Calculations with r2SCAN in GPAW were made for one candidate after another, to find among 12 sheets that contain antimony one with a minimum direct gap of 2.4 eV within 0.1 eV.

Before the search, the mean nearest-neighbour distance of each candidate was known from earlier calculations. The values were these.

\begin{tabular}{lr}
\hline
candidate & mean nearest-neighbour distance (Å) \\
\hline
BiSbS3 & 2.7394 \\
PbSb2Te4 & 3.0881 \\
GaSbTe2Se & 2.8075 \\
SbAsTeSe2 & 2.7785 \\
ScSbTeSe2 & 2.8076 \\
SbAsI6 & 2.9065 \\
GeSb2Se4 & 2.7676 \\
GeBiSbS4 & 2.6663 \\
GaSbTeSe2 & 2.7307 \\
InSbTeSe2 & 2.8184 \\
BiSbI6 & 3.0530 \\
NaSbBr4 & 2.8308 \\
\hline
\end{tabular}

Earlier results for sheets that contain antimony had shown that those with a larger mean nearest-neighbour distance mostly had a larger minimum direct gap. This guided the choice of candidates. The first candidate was GaSbTe2Se, with a minimum direct gap of 1.2 eV. The value lay below the target. BiSbI6, with a larger mean nearest-neighbour distance of 3.0530 Å, was calculated next and gave 2.7 eV. This was too high, so a crystal with a smaller mean nearest-neighbour distance came next: SbAsI6, with 2.9065 Å. It gave 2.4 eV. With this result, the crystal that had been sought was found after three runs.